There are 12 crystals that contain niobium to choose from, and the goal is a density of states near the Fermi level of 0.251 states/eV per atom within 0.020 states/eV per atom. Candidates are calculated in turn with PBEsol in Elk. Before these calculations, the structures had been relaxed with r2SCAN. The mean atomic mass is already known for every candidate and is listed below.

| candidate | mean atomic mass (u) |
|---|---|
| ZrNbC2 (R-3m) | 52.0 |
| NbC (rock salt) | 52.5 |
| TaNb3C4 (Pm-3m) | 63.5 |
| TiNbMo2 (Imm2) | 83.2 |
| NbMoSi2Ge2 (F222) | 65.0 |
| ScNbC2 (R-3m) | 40.5 |
| NbCo2Ru (P4/mmm) | 78.0 |
| Nb2Cr2CN (P4mm) | 52.6 |
| NbVC2 (R-3m) | 42.0 |
| NbO2 (I4_1/amd) | 41.6 |
| Nb3Pd (Cmmm) | 96.3 |
| Nb2CuRu (P4/mmm) | 87.6 |

Among crystals that contain niobium, a higher mean atomic mass has mostly gone with a higher density of states near the Fermi level in earlier results, so the next candidate is chosen accordingly. First up is NbCo2Ru. Its density of states near the Fermi level comes out at 1.039 states/eV per atom. The last result lies above the target. Going to a lower mean atomic mass, the choice is NbO2 with 41.6 u, giving 0.253 states/eV per atom. NbO2 meets the target of 0.251 states/eV per atom with 0.253 states/eV per atom, after two runs.